Which pressure gives PdPtGe2 (Pmn2_1) a lattice parameter b of 5.8120 Å, within 0.0040 Å, is determined here by calculations with PBE in GPAW. Runs could be performed at 0, 2.5, 5 and 7.5 GPa and at no other settings.

To begin with, a run at 5 GPa gives 5.7564 Å. Here the value was too low, and pressure usually shortens the lattice parameters. The next setting chosen on that basis was 0 GPa, giving 5.8131 Å. Since this is within the tolerance of the target value, the search was complete after two runs.